We look for the share of Te replaced by Se that brings the density of ZnCd3Te3S (Amm2) to 5.540 g/cm³ within 0.010 g/cm³, calculating with Stillinger-Weber in LAMMPS 22 Jul 2025. The possible settings for a run are limited to 0, 33.3, 66.7 and 100 %, so the answer has to be found among these values.

At 0 %, the starting point, the calculation gives 5.674 g/cm³. The value obtained at the extreme setting used first is too high. This leaves only the settings on one side to be examined, beginning with 33.3 %, for which the calculation gives 5.626 g/cm³. A linear estimate from the last two points puts the target near 93 %, so the run is made at 100 %, the closest setting available, and gives 5.446 g/cm³. The last two runs, joined by a straight line, point to roughly 65 %. The closest setting that can be used is 66.7 %, and it yields 5.543 g/cm³. This value satisfies the tolerance, so the protocol stops at this point.